Worked example: the strain along [001] under uniaxial stress at which WO3 (ReO3 type) reaches a given volume per atom

Here the strain along [001] under uniaxial stress is varied until the volume per atom of WO3 (ReO3 type) lies within 0.020 Å³ of 14.148 Å³. Every run uses PBE and the program GPAW 26.7.0. It should be borne in mind that the computations are limited to -2, -1, 0, +1 and +2 %.

At −2 % the calculation gives 13.774 Å³.

As the current value is too low and stretching a crystal usually gives it more volume, the search moves to 0 %. This gives 14.016 Å³.

The straight line through the last pair of points crosses the target at about +1.1 %, so the next run is at +1 %, the nearest setting. It yields 14.138 Å³.

This meets the target of 14.148 Å³ within the tolerance, and the search ends after three runs.